Among 10 crystals that contain sulfur, we want one with a band gap of 1.10 eV, accepting a deviation of up to 0.08 eV. The candidates are run one by one with G0W0@PBE in VASP 6.6.1. We did not relax the structures with the same method. They had been relaxed with PBEsol before these calculations. The following table lists the mean atomic mass of each candidate, known before the search.

| candidate | structure | mean atomic mass (u) |
|---|---|---|
| Sc2AlGaS6 | Cm | 38 |
| NaInS2 | R-3m | 50 |
| MgGeSeS | R3m | 52 |
| GePbSeS | R3m | 98 |
| GaInS3 | R32 | 56 |
| ZrTiPb2S6 | Amm2 | 75 |
| ZrHfTi2S8 | Pm | 52 |
| Ba2SrSO6 | Fm-3m | 49 |
| Fe4SbAs3S4 | P1 | 58 |
| BeCdSeS | P3m1 | 58 |

Earlier results for crystals that contain sulfur show that those with a higher mean atomic mass mostly have a smaller band gap. We use this to guide the choice of candidates.

We started with Sc2AlGaS6, which gives 2.40 eV. The target lies lower, so we went to a crystal with a higher mean atomic mass: MgGeSeS, at 52 u, which gives 1.30 eV. The last two results define a straight line that reaches the target at a mean atomic mass of about 55 u. Among those left, GaInS3 is closest (56 u), and its result is 1.12 eV. This is within the tolerance, so this crystal is the one sought.